This section looks for an effective hole mass of 1.8 mₑ, to within 0.1 mₑ, among 12 crystals of three elements. The effective hole mass of each candidate is computed separately with LDA in CP2K 2026.2. Before these calculations, all structures had been relaxed with rev-vdW-DF2. The following table gives each candidate with its band gap, taken from earlier calculations.

<table>
<tr><th>candidate</th><th>structure</th><th>band gap (eV)</th></tr>
<tr><td>Ge4Se3S</td><td>Pmc2_1</td><td>0.7</td></tr>
<tr><td>ScBN2</td><td>P3m1</td><td>2.2</td></tr>
<tr><td>Pb3P2O8</td><td>R-3m</td><td>3.0</td></tr>
<tr><td>MgGeO2</td><td>P4/nmm</td><td>1.3</td></tr>
<tr><td>BSbN2</td><td>P-3m1</td><td>1.4</td></tr>
<tr><td>MnBi2S4</td><td>R-3m</td><td>0.7</td></tr>
<tr><td>MgGeO2</td><td>C2/m</td><td>2.1</td></tr>
<tr><td>Al3B5P8</td><td>Pmm2</td><td>0.6</td></tr>
<tr><td>Sn2SeS</td><td>Pmn2_1</td><td>0.5</td></tr>
<tr><td>ZnSn3O4</td><td>P4mm</td><td>1.2</td></tr>
<tr><td>Sc2Ge2Te5</td><td>P-3m1</td><td>0.6</td></tr>
<tr><td>MoTeSe</td><td>Pm</td><td>0.7</td></tr>
</table>

For crystals of three elements, earlier results indicate that the effective hole mass is mostly larger where the band gap is larger. The choice of candidates follows this. The first candidate is BSbN2, with an effective hole mass of 0.6 mₑ. Below the target, the search moves to a larger band gap and takes Pb3P2O8 (3.0 eV). This gives 1.8 mₑ. The crystal matches the target value 1.8 mₑ within the tolerance, which ends the search.